Which of 13 films that contain nitrogen has an ionisation energy of 5.635 eV, to within 0.100 eV? I answer it with LDA in Quantum ESPRESSO, one candidate after another.

Earlier calculations give the mean nearest-neighbour distance for each candidate, listed below.

```
candidate        crystal structure                    film  mean nearest-neighbour distance (Å)
Ge3N4(0001)                 P6_3/m                   7.7 Å                                 1.78
GaInN2(11-20)                 P3m1                   8.3 Å                                 1.94
Si3N4(0001)                 P6_3/m                   7.2 Å                                 1.67
InN(11-20)                wurtzite                   7.0 Å                                 2.07
Ga3AlN4(010)                    Cm                   6.3 Å                                 1.84
ScAlN2(110)                      –  8 Å, Sc at the surface                                 2.05
Sc2AlIn3N6(010)               C2/m                  14.3 Å                                 2.12
ScInN2(010)                   Pmmn                   6.8 Å                                 2.21
KNO3(010)                     Pnma                  10.6 Å                                 1.53
Sc2AlN3(001)                  Cmcm                   8.7 Å                                 2.06
B2PN(11-20)                    R3m                   7.2 Å                                 1.62
TaNO(001)                   P2_1/c                   5.1 Å                                 1.93
YSc2AlN4(11-20)                R3m                   6.3 Å                                 2.00
```

I let earlier results for films that contain nitrogen guide the choice. In those, the ionisation energy is mostly lower where the mean nearest-neighbour distance is larger. KNO3(010) goes first, at 6.386 eV. That is too high, so I take a crystal with a larger mean nearest-neighbour distance next: Si3N4(0001), whose mean nearest-neighbour distance is 1.67 Å. It gives 5.988 eV. Going by a straight line through the last two results, the target lies near a mean nearest-neighbour distance of 1.79 Å. The closest remaining candidate is Ge3N4(0001), at 1.78 Å, which gives 6.209 eV. Ge3N4(0001) breaks the rule of thumb and lands further from the target. The mean nearest-neighbour distance is only part of it. Since the result lies above the target, I pick TaNO(001), whose mean nearest-neighbour distance is larger at 1.93 Å. It gives 7.171 eV. TaNO(001) goes the wrong way, contrary to the rule of thumb. The mean nearest-neighbour distance alone does not decide the result. Since the result lies above the target, I pick ScInN2(010), whose mean nearest-neighbour distance is larger at 2.21 Å. It gives 4.429 eV. A straight line through the last two results puts the target at a mean nearest-neighbour distance of about 2.09 Å. Of the crystals left, InN(11-20) comes nearest (2.07 Å), and it gives 5.610 eV. It falls within the tolerance, so this crystal is the one, found after six runs.